We calculate the volume per atom of NiCuRu (Imm2) with PET-MAD-S 1.6 in UPET 0.3.1 at several values of the pressure, and stop when it reaches 11.47 Å³ within 0.03 Å³. We restrict the search to 0, 2.5, 5, 7.5 and 10 GPa, since the setup allows runs at these settings only.

We begin with a run at 0 GPa, which gives 11.89 Å³. The result so far is too high. Since pressure lowers the volume per atom, the search moves to 2.5 GPa, which gives 11.75 Å³. A straight line through the last two runs reaches the target at about 7.5 GPa. The nearest available setting is 7.5 GPa, and it gives 11.49 Å³. This falls within the tolerance, which completes the search in three runs.